### Search for the biaxial strain in the (110) plane that gives BaZrO3 (cubic perovskite) the wanted density

Calculations with PBE (SIESTA 5.4.2) were used to establish which biaxial strain in the (110) plane brings the density of BaZrO3 (cubic perovskite) to 6.006 g/cm³, with a tolerance of 0.010 g/cm³. Runs are restricted to -1.6, -0.8, 0, +0.8 and +1.6 %.

The search begins at +0.8 %, where the result is 5.971 g/cm³.

So far the result is too low, and stretching a crystal usually lowers its density. The search therefore moves to 0 %, where the value is 6.035 g/cm³. For the neighbouring settings 0 % and +0.8 %, the results lie on either side of 6.006 g/cm³, yet neither is close enough. The search therefore ends without a match. The nearest result, 6.035 g/cm³, belongs to 0 %, and a linear estimate puts the target at about +0.36 %.